The question here is at which pressure the density of SO2 (Aea2) reaches 2.31 g/cm³, within 0.02 g/cm³. We answer it with HSE06+D3 calculations in VASP. Only a fixed set of settings is available for runs, namely 0, 1, 2 and 3 GPa.

The first run, at 0 GPa, gives 1.87 g/cm³. Given that pressure raises the density, and with the last value too low, the search moves on to 1 GPa. That run gives 2.07 g/cm³.

A straight line through the last two runs reaches the target at about 2.2 GPa. The nearest available setting is 2 GPa, which gives 2.21 g/cm³. A linear estimate from the last two runs gives about 2.7 GPa. The nearest setting we can use is 3 GPa, and it gives 2.32 g/cm³. With that, the result is inside the tolerance and no further runs are needed.

Every run from the steps above, in order:

| pressure (GPa) | density (g/cm³) |
|---|---|
| 0 | 1.87 |
| 1 | 2.07 |
| 2 | 2.21 |
| 3 | 2.32 |